TaAlO4 (P-4m2): finding the pressure that gives a chosen band gap

Which pressure puts the band gap of TaAlO4 (P-4m2) at 5.010 eV, within 0.004 eV? Calculations with G0W0@LDA in ABINIT 10.8.3 settle it. All structures had been relaxed with PBEsol before these runs. Runs are only available at 0, 1.5, 3, 4.5 and 6 GPa.

I started at 0 GPa and got 4.926 eV. The value from the first run, at the edge of the available settings, is too low. That leaves one direction only, and 1.5 GPa gives 4.948 eV. A linear estimate from the last two runs points to about 5.7 GPa, so I ran the nearest setting, 6 GPa: 5.012 eV. That is within the tolerance, so the search stops here.

The runs described above, in order:

| pressure (GPa) | band gap (eV) |
|---|---|
| 0 | 4.926 |
| 1.5 | 4.948 |
| 6 | 5.012 |